### A screen of elemental crystals by longitudinal speed of sound

The task is to find, among 10 elemental crystals, one with a longitudinal speed of sound of 3.539 km/s, to within 0.100 km/s. Each candidate is calculated separately with LDA in CP2K.

Previous calculations provide the mean nearest-neighbour distance of each candidate. They are listed in the table below.

<table>
<tr><th>candidate</th><th>mean nearest-neighbour distance (Å)</th></tr>
<tr><td>Fe (bcc)</td><td>2.40</td></tr>
<tr><td>Te (C2/m)</td><td>3.15</td></tr>
<tr><td>Sb (bcc)</td><td>3.23</td></tr>
<tr><td>Sn (diamond)</td><td>2.78</td></tr>
<tr><td>Se (P3_221)</td><td>2.46</td></tr>
<tr><td>As (Pm-3m)</td><td>2.67</td></tr>
<tr><td>Si (P6_3/mmc)</td><td>2.33</td></tr>
<tr><td>Cu (fcc)</td><td>2.50</td></tr>
<tr><td>Co (hcp)</td><td>2.42</td></tr>
<tr><td>Ag (hcp)</td><td>2.85</td></tr>
</table>

Earlier data on elemental crystals show a tendency that helps here. Those with a larger mean nearest-neighbour distance mostly have a lower longitudinal speed of sound, and the next candidate is chosen accordingly.

First calculated is Si, and the result is 8.763 km/s.

Because this is too high, we try Sb, which has a larger mean nearest-neighbour distance (3.23 Å), and obtain 3.595 km/s.

This crystal meets the target of 3.539 km/s, and the search stops after two runs.